**Finding the shear strain between [001] and [110] that gives InP (zinc blende) a chosen band gap**

We seek the shear strain between [001] and [110] at which InP (zinc blende) has a band gap of 0.31 eV, within 0.01 eV. The calculations use optB86b-vdW in VASP 6.6.1. The search is limited to the settings 0, +2.25, +4.5 and +6.75 %.

At 0 %, the first run yields 0.46 eV. An extreme setting was tried first. The value there is too high. Only one direction is left open. Setting +2.25 % is run next. It yields 0.39 eV.

The linear estimate from the last two runs is about +4.8 %. We run the nearest setting, +4.5 %. The result is 0.31 eV. This is within the tolerance. The search ends.

The runs are summarized in the following table. They appear in the order in which they were carried out.

| strain (%) | band gap (eV) |
|---|---|
| 0 | 0.46 |
| 2.25 | 0.39 |
| 4.5 | 0.31 |